## Selection of crystals that contain hafnium by transverse speed of sound

For 12 crystals that contain hafnium, the transverse speed of sound is not yet known. The crystal that reaches 2.3 km/s, within 0.1 km/s, is located by calculating the candidates successively with PBEsol in VASP. For each of the candidates, the mean nearest-neighbour distance is already known from previous calculations and is shown below.

```
candidate   structure  mean nearest-neighbour distance (Å)
HfNbC2         P4/mmm                                 2.26
YZrHf2          P-6m2                                 3.13
BaSrHf2O6       I-42m                                 2.20
HfGeTe         P4/nmm                                 2.83
ScHfNi4Si4       Cmmm                                 2.37
Zr2HfO6            C2                                 1.95
HfNiSi           Pnma                                 2.44
HfSi2SnO8        Immm                                 1.84
HfFeSi           Pnma                                 2.44
HfGe2SnO8       I-4m2                                 1.81
ZrHfNi4Si4       Cmmm                                 2.37
Hf2NbCN2         P3m1                                 2.22
```

For crystals that contain hafnium, previous results indicate that the transverse speed of sound is mostly lower where the mean nearest-neighbour distance is larger. The choice of the next candidate is based on this trend. The first candidate is BaSrHf2O6, for which the transverse speed of sound comes out as 3.5 km/s. Since the value is too high, HfGeTe is calculated next, its mean nearest-neighbour distance (2.83 Å) being larger. The result is 2.6 km/s. According to a linear estimate, a mean nearest-neighbour distance of approximately 3.04 Å should meet the target. The nearest of the remaining crystals is YZrHf2, whose mean nearest-neighbour distance is 3.13 Å, and the calculation gives 2.2 km/s. The calculation for YZrHf2 gives 2.2 km/s, which satisfies the target of 2.3 km/s. In all, three runs were made.